Search over pressure for a chosen change in volume per atom of Ba3ZrTi2O9 (P4mm)

Using PET-OMat-S in UPET, I search for the pressure that gives Ba3ZrTi2O9 (P4mm) a change in volume per atom of −3.7 %, with a tolerance of 0.3 %. The available settings are 5, 10, 15 and 20 GPa. I cannot run the calculation at any other value.

The run at 20 GPa comes first and gives −10.5 %. Run one was made at the extreme setting and fell short of the target. With the remaining settings all on one side, 15 GPa came next. Its result was −8.6 %.

Drawing a straight line through the last two points, I expect the target at about 2.1 GPa. The run at 5 GPa, the nearest setting, gives −3.7 %. The search is complete after three runs, as the result falls within the tolerance.

I collect all of the runs in the following table, in the order in which they were made.

| pressure (GPa) | change in volume (%) |
|---|---|
| 20 | −10.5 |
| 15 | −8.6 |
| 5 | −3.7 |